### Search for the biaxial strain in the (001) plane at which InBAs2 (P-4m2) reaches a given maximum zone-centre phonon frequency without LO shift

The search looks for the biaxial strain in the (001) plane that brings the maximum zone-centre phonon frequency without LO shift of InBAs2 (P-4m2) to 572.68 cm⁻¹ within 1.00 cm⁻¹, using r2SCAN calculations in VASP. Runs are possible only at 0, +1.5, +3 and +4.5 %.

The search starts at 0 % with a result of 581.75 cm⁻¹.

The value from the first run, made at an end of the range, is too high. The settings left all lie on one side. The next run uses +1.5 % and yields 572.64 cm⁻¹. The tolerance is met, which completes the search after two runs.